So, for V2WMoS8 (Pmm2), we're looking for the biaxial strain in the (010) plane where the mean nearest-neighbour distance comes out at 2.3673 Å, within 0.0008 Å. Each run is a PBE+D3(BJ) calculation in GPAW. Our options for the calculation are -0.75, 0, +0.75 and +1.5 %. Any answer has to be one of these.

At +0.75 %, the first calculation comes out at 2.3618 Å. Here is the reasoning. The value is too low, and stretching a crystal usually moves its atoms apart. Following that, we pick +1.5 % and get 2.3672 Å. So we are within the tolerance of the target and can stop here.